# The mean nearest-neighbour distance of Mg7MnAs4 (P-42m) as a function of pressure

At which pressure the mean nearest-neighbour distance of Mg7MnAs4 (P-42m) reaches 2.62 Å, within 0.01 Å, is determined below by a series of PBE calculations in VASP. The available runs are restricted to the settings 0, 1, 2 and 3 GPa.

The first run, at 0 GPa, gives 2.65 Å. As the current value is too high and pressure usually brings the atoms closer together, the search moves to 1 GPa. The result there is 2.62 Å. This lies within the tolerance, and the search is complete after two runs.